**Which of the crystals of two elements has the wanted maximum zone-centre phonon frequency without LO shift**

This section describes a search among 8 crystals of two elements for a maximum zone-centre phonon frequency without LO shift of 819.80 cm⁻¹, allowing 30.00 cm⁻¹. Candidates are calculated one at a time with r2SCAN in the unnamed plane-wave code.

For every candidate we already know the mean atomic mass, as given in the following table.

| candidate | mean atomic mass (u) |
|---|---|
| SrSi2 (I4_1/amd) | 47.93 |
| Pt3W (I4/mmm) | 192.27 |
| BP (wurtzite) | 20.89 |
| LiAg3 (Cu3Au type) | 82.64 |
| MgSe (wurtzite) | 51.64 |
| SiSn (P3m1) | 73.40 |
| HfZn3 (Fm-3m) | 93.66 |
| SiC (R3m) | 20.05 |

We know from earlier results that, within crystals of two elements, a higher mean atomic mass usually comes with a lower maximum zone-centre phonon frequency without LO shift, and we let this guide the choice.

1. For LiAg3, the first candidate, the calculation yields 293.67 cm⁻¹.
2. This is too low, so the next candidate should have a lower mean atomic mass. We take SiC, with a mean atomic mass of 20.05 u, and obtain 945.31 cm⁻¹.
3. If the value changed linearly with the mean atomic mass, the target would lie at about 32.11 u. Of the candidates still open, BP (20.89 u) is the closest, and it gives 815.11 cm⁻¹.

This crystal therefore meets the target of 819.80 cm⁻¹ within the tolerance, and the search ends after three runs.